# Finding the strain along [1-100] under uniaxial stress that gives Cd3Cu2P10 (R3m) the uniaxial stress we want

We want the strain along [1-100] under uniaxial stress at which the uniaxial stress of Cd3Cu2P10 (R3m) reaches -0.551 GPa, within 0.100 GPa, and we find it with PET-OMat-S calculations in UPET. The runs are limited to -1, -0.5, +0.5 and +1 %, and nothing in between.

Our first try is at +1 %, and it comes out at 1.154 GPa.

Right now we are too high. Here the physics helps: more stretching needs more tensile stress. That points us to -0.5 %, which gives -0.527 GPa.

We are within the tolerance now, so we can stop. In total it takes two runs.